Setting the lattice parameter a of SnPbO2 (Cmc2_1) by adjustment of pressure

For SnPbO2 (Cmc2_1), the pressure is varied until the calculated lattice parameter a equals 4.700 Å within 0.003 Å. All runs use r2SCAN+rVV10 in the unnamed code. Only the following settings can be evaluated: 0, 1.5, 3 and 4.5 GPa.

The first run, at 0 GPa, gives 4.724 Å. At this stage the result is too high. It is known that pressure usually shortens the lattice parameters. The search therefore moves to 3 GPa, where the value is 4.677 Å. A linear estimate from the last two runs places the target near 1.5 GPa. The run is therefore made at 1.5 GPa, the closest available setting, and gives 4.699 Å. The result is close enough to the target, and the search stops after three runs.